For NiRu (R-3m), the biaxial strain in the (0001) plane giving a Fermi velocity of 3.010 ×10⁵ m/s within 0.010 ×10⁵ m/s is sought through PBE calculations in SIESTA. Runs are available at 0, +1.2, +2.4 and +3.6 % and at no intermediate values.

We start at +3.6 % and obtain 2.861 ×10⁵ m/s. With the first run at an extreme setting falling short of the target, the search continues only toward the remaining side. At +1.2 %, the value is 3.011 ×10⁵ m/s.

This lies within the tolerance of the target, so the search ends after two runs. The interpolated setting for exactly 3.010 ×10⁵ m/s is about +1.22 %.